We want the in-plane stress of GaIn3N4 (Pm) to come to -4.8 GPa, within 0.5 GPa, and ask which biaxial strain in the (001) plane achieves this. The answer comes from PBEsol+D3(BJ) calculations in SIESTA. We can carry out runs at -2, -1, +1 and +2 % and at no other settings.

The search opens with a run at -1 %, which gives -2.3 GPa.

So far the value is too high. Physics gives a clear hint here: more stretching needs more tensile stress. Following that hint, we move to -2 % and obtain -4.7 GPa. This meets the tolerance, and no further runs are needed.